For Si7Ge (P-43m), the volume per atom is to reach 20.4 Å³, within 0.1 Å³. The biaxial strain in the (001) plane needed for this is found with PBE calculations in the unnamed code. The calculations cover only the settings -3.6, -2.4, -1.2 and 0 %.

The search starts at 0 %. This gives 20.8 Å³. The next run uses −1.2 % and gives 20.5 Å³. This choice follows from the last result, which was too high, and from the fact that stretching a crystal usually gives it more volume. With this, the target is reached. Two runs were needed in total.